Target: a density of 6.86 g/cm³ within 0.02 g/cm³ for Ni7PtSi8 (Cm). Variable: pressure. Calculations: PBE, VASP. The admissible settings are 0, 2.5, 5 and 7.5 GPa, and no others.

First run, at 0 GPa: 6.82 g/cm³. It is known that pressure raises the density. With the value too low, the search moves to 2.5 GPa, which gives 6.92 g/cm³. No setting meets the target. The neighbouring settings 0 GPa and 2.5 GPa give results on either side of 6.86 g/cm³, but neither lies within the tolerance. The closer is 0 GPa, with 6.82 g/cm³. Linear interpolation between the two results reaches the target at about 1.0 GPa.